Finding a wanted ionisation energy among films with (11-20) faces

The task is to find, among 11 films with (11-20) faces, one with an ionisation energy of 4.704 eV, to within 0.100 eV. Each candidate needs its own r2SCAN calculation in VASP. You start from structures that were already relaxed with PBEsol.

For each candidate we already know the band gap from previous calculations, as the table shows.

```
candidate          crystal structure   film  band gap (eV)
Y2ScAlO6(11-20)                P-6m2  3.5 Å          4.115
MgZnO2(11-20)                   P3m1  9.8 Å          2.599
Cd2TeSe(11-20)                  P3m1  8.9 Å          1.970
PbHCl(11-20)                P6_3/mmc  5.9 Å          0.995
Tl3IBr2(11-20)                 P-6m2  4.5 Å          3.105
K4HgP2(11-20)                   R-3m  5.6 Å          0.829
K4ZnAs2(11-20)                  R-3m  8.5 Å          0.596
B4PN3(11-20)                    P3m1  6.7 Å          1.286
TaSi3C4(11-20)                  P3m1  6.3 Å          0.618
AlBiO3(11-20)                    R3c  5.4 Å          2.802
LuScNi2Sb2(11-20)                R3m  4.3 Å          0.399
```

Among films with (11-20) faces, those with a larger band gap mostly have a higher ionisation energy in earlier results, and this guides our choice.

K4HgP2(11-20) comes first, with an ionisation energy of 2.099 eV. Since the value falls short of the target, AlBiO3(11-20) comes next, with a larger band gap of 2.802 eV. It gives 4.653 eV. The value is close enough to 4.704 eV, so this crystal is the answer.